# Search for the pressure that gives Mo3Sb2 (R-3m) the wanted lattice parameter a

The aim is to find the pressure at which Mo3Sb2 (R-3m) has a lattice parameter a of 5.7556 Å (within 0.0060 Å), using PBE calculations carried out with VASP 6.6.1. Only the settings 0, 3, 6 and 9 GPa were accessible in the calculations.

Starting at 0 GPa, the calculation yields 5.8041 Å. So far the result is too high, and pressure usually shortens the lattice parameters. The search therefore moves to 3 GPa, where the value is 5.7573 Å. This lies within the tolerance, so the search ends here.